Goal: among 9 crystals of space group I4/mmm, find one whose longitudinal speed of sound is 6.26 km/s, allowing 0.08 km/s either way. We run SevenNet-0 in SevenNet 0.13.0 for one candidate at a time. From previous calculations, we already know the mean nearest-neighbour distance of every candidate. They are listed below.

| candidate | mean nearest-neighbour distance (Å) |
|---|---|
| ThRu2Ge2 | 2.6305 |
| Sc2TeO2 | 2.3528 |
| Ba3V2O7 | 2.1669 |
| WGe2 | 2.6917 |
| CoCu8 | 2.5340 |
| Ce2AsO2 | 2.5174 |
| Ca3Ru2O7 | 2.0810 |
| AlGa2Co3 | 2.4851 |
| SrCaBi | 3.2789 |

Earlier results for crystals of space group I4/mmm show that those with a larger mean nearest-neighbour distance mostly have a lower longitudinal speed of sound. We use that to pick the next candidate.

First up is CoCu8, with a longitudinal speed of sound of 4.61 km/s.

Too low, so the next candidate should have a smaller mean nearest-neighbour distance. We take Ca3Ru2O7 (2.0810 Å) and get 6.54 km/s.

A linear estimate based on the last two results lands at a mean nearest-neighbour distance of about 2.1467 Å. The nearest remaining candidate, Ba3V2O7 (2.1669 Å), gives 5.08 km/s.

After three runs, the search ends without a hit. The results and the search rule point to a mean nearest-neighbour distance between 2.0810 Å and 2.1669 Å for the crystal we are after, and no candidate left on the list sits there. Closest result: Ca3Ru2O7, with 6.54 km/s.